This search looked for a crystal among 13 crystals of space group R-3m whose Young's modulus was 135 GPa to within 5 GPa. Each candidate was calculated separately with SevenNet-0 in SevenNet 0.13.0.

For each candidate, volume per atom was available from earlier calculations and is shown here.

| candidate | volume per atom (Å³) |
|---|---|
| BaReF6 | 15.5 |
| Al2Tl2SO3 | 20.0 |
| CoNiRu2Si8 | 14.2 |
| Fe2CoNi | 11.3 |
| ScCuS2 | 21.9 |
| Sc3AlN4 | 10.7 |
| AgSbF4 | 15.7 |
| NaN3 | 15.3 |
| AlAuO2 | 11.5 |
| Al4Ni2RhRu | 12.9 |
| TaNb4N5 | 11.2 |
| Nb2V3Mo | 15.7 |
| TiCo2RuSi4 | 12.5 |

The choice was guided by earlier results for crystals of space group R-3m: in most of them, a larger volume per atom came with a lower Young's modulus.

Starting with NaN3, the result was 32 GPa.

Since the last result fell short of the target, Sc3AlN4 was tried next, as its volume per atom of 10.7 Å³ was smaller. It gave 276 GPa.

A straight line through the last two results put the target at a volume per atom of about 13.4 Å³. Of the remaining candidates, Al4Ni2RhRu came nearest, with 12.9 Å³, and it gave 106 GPa.

A straight line through the last two results gave about 12.5 Å³ for the volume per atom at the target. The candidate left closest to this was TiCo2RuSi4, at 12.5 Å³, and it gave 140 GPa.

Its result lay close enough to the target of 135 GPa, so this was the crystal that was looked for.